Using the unnamed code with PBE, we go through 13 crystals of space group P6_3/mmc, one at a time, to find a density of 10.1 g/cm³ within 0.4 g/cm³. For every candidate, the mean atomic mass is already known and listed here.

```
candidate  mean atomic mass (u)
Rh                          103
Pd                          106
NaZr3                        74
V2Cd                         71
SiBiS                        90
KH                           20
Lu                          175
TaC3                         54
BeBi3                       159
Ba3PdOs                     142
Si2C                         23
Mg5O                         23
NiGe3                        69
```

Among crystals of space group P6_3/mmc, a higher mean atomic mass has mostly gone with a higher density in earlier results, which helps us decide what to try.

The search begins with NaZr3, which gives 5.2 g/cm³.

We need to go up, so we try a higher mean atomic mass: Ba3PdOs at 142 u, which gives 7.0 g/cm³.

Since the result is below the target, we pick a crystal with a higher mean atomic mass, namely Lu (175 u). It gives 10.0 g/cm³.

This crystal is the one we were looking for, and the search stops here.